Films with (11-20) faces that contain tellurium screened for a target ionisation energy

Among 11 films with (11-20) faces that contain tellurium, the task is to find one with an ionisation energy of 4.760 eV, within 0.040 eV. The ionisation energy is calculated with PBEsol in VASP, one candidate at a time. Previous calculations provide the band gap for all candidates, summarised here.

```json
[
  {"candidate": "Ge2SnTe2Se(11-20)", "crystal structure": "P3m1", "film": "8.4 Å", "band gap (eV)": 0.6},
  {"candidate": "CdPbTeSe(11-20)", "crystal structure": "P3m1", "film": "4.6 Å", "band gap (eV)": 1.9},
  {"candidate": "Mg5TeS4(11-20)", "crystal structure": "R-3m", "film": "5.7 Å", "band gap (eV)": 0.2},
  {"candidate": "ZnSnTeSe(11-20)", "crystal structure": "R3m", "film": "8.1 Å", "band gap (eV)": 1.0},
  {"candidate": "Ge3TeSeS(11-20)", "crystal structure": "P3m1", "film": "9.9 Å", "band gap (eV)": 0.5},
  {"candidate": "Zn2TeSe(11-20)", "crystal structure": "P3m1", "film": "4.1 Å", "band gap (eV)": 2.7},
  {"candidate": "Cd5Te4Se(11-20)", "crystal structure": "R3m", "film": "6.8 Å", "band gap (eV)": 1.5},
  {"candidate": "Mg3HgTe3S(11-20)", "crystal structure": "P3m1", "film": "8.9 Å", "band gap (eV)": 1.7},
  {"candidate": "MgZn2Te3(11-20)", "crystal structure": "P3m1", "film": "4.4 Å", "band gap (eV)": 2.5},
  {"candidate": "Zn2TeS(11-20)", "crystal structure": "R3m", "film": "4.0 Å", "band gap (eV)": 2.6},
  {"candidate": "MnTe(11-20)", "crystal structure": "wurtzite", "film": "4.4 Å", "band gap (eV)": 0.3}
]
```

In earlier results for films with (11-20) faces that contain tellurium, the band gap and the ionisation energy mostly rise together, so that a larger band gap tends to mean a higher ionisation energy. The candidates are picked with this in mind. Starting with MgZn2Te3(11-20), the calculated ionisation energy is 5.575 eV. That is too high. A candidate with a smaller band gap is needed, so ZnSnTeSe(11-20) (1.0 eV) comes next and gives 4.736 eV. With 4.736 eV, ZnSnTeSe(11-20) meets the target of 4.760 eV. This took two runs.